Candidates are calculated one after another until one has an elastic constant C44 of 154.28 GPa, within 3.00 GPa. The pool holds 10 crystals that contain gallium. The method is PET-OMAD-S in UPET. The following table shows the mean nearest-neighbour distance for each candidate. The values come from earlier calculations.

| candidate | mean nearest-neighbour distance (Å) |
|---|---|
| Zn2GaIn3O8 (R-3m) | 2.0398 |
| HfGaNi2 (Heusler) | 2.6004 |
| Hf3Ga2Cu4 (P-62m) | 2.5143 |
| GaIn3As2N2 (P-4m2) | 2.2709 |
| NaGaSi (P4/nmm) | 2.7529 |
| LaGa2N3 (P-3m1) | 2.2305 |
| Al2GaN3 (I-4m2) | 1.9041 |
| Ga8Bi2SbP5 (R3m) | 2.4126 |
| LiGaSi (half-Heusler) | 2.5324 |
| Al3Ga2In2Sb7 (I-4m2) | 2.6850 |

Among crystals that contain gallium, a larger mean nearest-neighbour distance mostly goes with a lower elastic constant C44. This rule comes from earlier results. It is used to pick the next candidate.

Candidate one is Hf3Ga2Cu4. The calculated value is 88.93 GPa. The target is higher. Hence Zn2GaIn3O8 is tried, whose mean nearest-neighbour distance is smaller at 2.0398 Å. Its value is 59.49 GPa. The calculation for Zn2GaIn3O8 did not bring the target closer. Clearly the mean nearest-neighbour distance does not decide alone. The search continues. A result that is too low calls for a smaller mean nearest-neighbour distance. The candidate Al2GaN3 has 1.9041 Å. It yields 154.81 GPa. This crystal meets the target of 154.28 GPa. The search ends here.